Goal: among 13 films with (11-20) faces, one with a surface energy of 0.729 J/m², within 0.090 J/m². Candidates run one by one with PBE in VASP.

The mean nearest-neighbour distance of each candidate is known from earlier calculations.

| candidate | crystal structure | film | mean nearest-neighbour distance (Å) |
|---|---|---|---|
| Al4GaAs5(11-20) | R3m | 4.1 Å | 2.4177 |
| ScAlO3(11-20) | R3c | 5.1 Å | 1.8801 |
| AlP(11-20) | wurtzite | 3.9 Å | 2.3070 |
| Cd4HgS5(11-20) | R3m | 8.4 Å | 2.5075 |
| VB2(11-20) | P6/mmm | 7.5 Å | 1.8978 |
| LiAlO2(11-20) | R-3m | 7.1 Å | 1.8790 |
| SrIn2As2(11-20) | P6_3/mmc | 4.3 Å | 2.7024 |
| AgSnTeSe(11-20) | R3m | 4.2 Å | 2.6912 |
| KNaCl2(11-20) | R-3m | 8.5 Å | 2.8205 |
| ZrMoN2(11-20) | P-6m2 | 9.0 Å | 2.1169 |
| InAg(11-20) | WC type | 6.5 Å | 2.8354 |
| TaMoN2(11-20) | P6_3/mmc | 5.8 Å | 2.0662 |
| NiPdGe(11-20) | P3m1 | 4.1 Å | 2.4482 |

For films with (11-20) faces, earlier results link a larger mean nearest-neighbour distance mostly to a lower surface energy, which guides the next choice.

The first candidate, LiAlO2(11-20), gives 2.010 J/m².

To bring the result down, AlP(11-20) was tried, having a larger mean nearest-neighbour distance of 2.3070 Å. It gives 0.683 J/m².

0.683 J/m² for AlP(11-20) meets the target of 0.729 J/m², after two runs.